Goal: find the pressure that brings the minimum direct gap of AlGa2InSb4 (Pmm2) to 0.611 eV, give or take 0.040 eV. Method: r2SCAN, code: VASP 6.6.1. Only 0, 2, 4 and 6 GPa are available as settings for a run.

Our first setting is 2 GPa. It gives 0.751 eV. We are above the target and do not yet know which way to move. So the next run is at 6 GPa, which gives 0.980 eV. A straight line through the last two runs reaches the target at about -0.4 GPa. The nearest setting we can use is 0 GPa, and it gives 0.527 eV. Between the neighbouring settings 0 GPa and 2 GPa the result passes through 0.611 eV, but neither run lands within the tolerance. The nearest is 0 GPa with 0.527 eV. A straight line between the two results puts the crossing at about 0.7 GPa. No setting is found.